# The pressure at which Al2SiO5 (P-1) reaches a target density

Which pressure gives Al2SiO5 (P-1) a density of 3.72 g/cm³, within 0.01 g/cm³? We address this with PBEsol calculations in VASP 6.6.1. Calculations are available only at 0, 1.5, 3 and 4.5 GPa.

We begin with 0 GPa, which gives 3.64 g/cm³. The current result is too low. It is known that pressure raises the density. This points to 1.5 GPa, which yields 3.67 g/cm³. The last two runs define a straight line. This line meets the target at about 4.0 GPa. We use 4.5 GPa, the nearest available setting, and obtain 3.72 g/cm³. With this result inside the tolerance, the search stops.

The runs described above are collected below in the order performed.

| pressure (GPa) | density (g/cm³) |
|---|---|
| 0 | 3.64 |
| 1.5 | 3.67 |
| 4.5 | 3.72 |